Target mean nearest-neighbour distance for HfCo2 (cubic Laves) through adjustment of the strain along [001] under uniaxial stress

This section describes a search: at which strain along [001] under uniaxial stress does the mean nearest-neighbour distance of HfCo2 (cubic Laves) come to 2.5570 Å, within 0.0010 Å? The calculations were done with PBE, using VASP. We can run the calculation at 0, +1, +2 and +3 %, and at no other setting.

We start at 0 % and obtain 2.5674 Å. Because the first run already sat at the end of the range and came out too high, every remaining setting lies on one side of it. We therefore continued with +2 % and obtained 2.5538 Å. Since the results at 0 % and +2 % bracket the target, the next run is at +1 %, between the two. This gives 2.5604 Å. Settings +1 % and +2 % bracket the target of 2.5570 Å, but neither result lies within the tolerance, and there is no available setting between them. The best we can report is +2 %, which gave 2.5538 Å. Linear interpolation between the two places the target at about +1.5 %.